This part of the report searches 14 crystals that contain cobalt for one with a mean nearest-neighbour distance of 2.4289 Å, within 0.0200 Å, and the mean nearest-neighbour distance of each candidate is calculated in turn with MACE-MPA-0 in MACE 0.3.16. The table below lists the known mean atomic mass of all the candidates.

| candidate | structure | mean atomic mass (u) |
|---|---|---|
| Co2PdPtGe4 | Pm | 89 |
| MnCo3 | P4/mmm | 58 |
| NbAlCo2 | P4/mmm | 59 |
| CoMoGe | P-62m | 76 |
| Fe2CoPt | Pmmm | 91 |
| CrBe2Co | Heusler | 32 |
| Fe3Co2Ni7 | Pmmm | 58 |
| Mg2Co3Pt3C2 | P-4m2 | 83 |
| TiTaCo | P3m1 | 96 |
| CoGe | P2_13 | 66 |
| NbAlCoPt | Pmmm | 93 |
| TiNb2Co8Mo | P-4m2 | 67 |
| Fe2Co21B6 | Fm-3m | 49 |
| V2Co | antifluorite | 54 |

Since earlier results for crystals that contain cobalt show that a higher mean atomic mass generally comes with a larger mean nearest-neighbour distance, this was used as a guide in the search. The first calculation was done for Fe2Co21B6, and the result is 2.1135 Å. Because the last result is too low, Fe2CoPt was taken next, as its mean atomic mass of 91 u is higher, and the calculation gives 2.5629 Å. From a linear estimate based on the last two results, the target lies at a mean atomic mass of about 78 u. I therefore chose CoMoGe, the nearest remaining candidate with 76 u, which gives 2.4298 Å. This meets the target of 2.4289 Å within the tolerance, so the search ends with this crystal after three runs.